### A target ionisation energy among films with (100) faces

The search covers 14 films with (100) faces and seeks an ionisation energy of 8.38 eV, within 0.10 eV. The ionisation energy of each candidate is calculated separately with HSE06@PBE in GPAW 26.7.0. The geometries had been optimized with r2SCAN prior to the calculations reported here. The band gap of the candidates, as obtained in earlier calculations, is summarised in the following table.

```json
[
  {"candidate": "SnO2(100)", "crystal structure": "rutile", "film": "12.1 Å", "band gap (eV)": 2.99},
  {"candidate": "Al2B3As5(100)", "crystal structure": "C2", "film": "4.1 Å", "band gap (eV)": 0.73},
  {"candidate": "Al3As2P(100)", "crystal structure": "I-4m2", "film": "6.0 Å", "band gap (eV)": 1.01},
  {"candidate": "Al2GaSb2As(100)", "crystal structure": "Imm2", "film": "6.4 Å", "band gap (eV)": 0.77},
  {"candidate": "AlGa4P5(100)", "crystal structure": "Imm2", "film": "5.8 Å", "band gap (eV)": 1.15},
  {"candidate": "ZnO(100)", "crystal structure": "P4_2/mnm", "film": "8.3 Å", "band gap (eV)": 2.91},
  {"candidate": "RbKS3(100)", "crystal structure": "Cmc2_1", "film": "11.0 Å", "band gap (eV)": 2.47},
  {"candidate": "Li2SO4(100)", "crystal structure": "P2_1/c", "film": "8.1 Å", "band gap (eV)": 7.57},
  {"candidate": "Al2O3(100)", "crystal structure": "C2/m", "film": "5.7 Å", "band gap (eV)": 6.17},
  {"candidate": "Cs2S3(100)", "crystal structure": "Cmc2_1", "film": "7.6 Å", "band gap (eV)": 2.75},
  {"candidate": "ZnCd2Se2S(100)", "crystal structure": "I-4m2", "film": "10.5 Å", "band gap (eV)": 2.25},
  {"candidate": "Ga5P4N(100)", "crystal structure": "Imm2", "film": "5.6 Å", "band gap (eV)": 1.39},
  {"candidate": "Cd6TeS5(100)", "crystal structure": "C2", "film": "18.9 Å", "band gap (eV)": 1.90},
  {"candidate": "InTlS2(100)", "crystal structure": "I4/mcm", "film": "3.9 Å", "band gap (eV)": 2.13}
]
```

Earlier results for films with (100) faces show that those with a larger band gap mostly have a higher ionisation energy. This guides the choice of candidates.

For Ga5P4N(100), the first candidate, the calculation gives 5.91 eV. Too low a value calls for a larger band gap, so Al2O3(100) (6.17 eV) follows. It gives 8.33 eV. The target of 8.38 eV is met by Al2O3(100) at 8.33 eV. In total, two runs were needed.